### RbNbO3 (Amm2): search over strain along [001] under uniaxial stress for a target uniaxial stress

Task: find the strain along [001] under uniaxial stress at which the uniaxial stress of RbNbO3 (Amm2) reached −3.174 GPa, within 0.300 GPa. Calculations were run with rev-vdW-DF2 in CP2K. Runs were possible only at -2.4, -1.2, +1.2 and +2.4 %.

The first run, at +2.4 %, gave 2.308 GPa. So far the result was too high. It is known that more stretching needs more tensile stress. On that basis −1.2 % was chosen next. It gave −1.531 GPa.

A linear estimate placed the target at about −2.7 %. The run was made at −2.4 % instead, as the nearest possible setting, and gave −3.339 GPa. This result was close enough to the target of −3.174 GPa, within the tolerance, and the search was finished.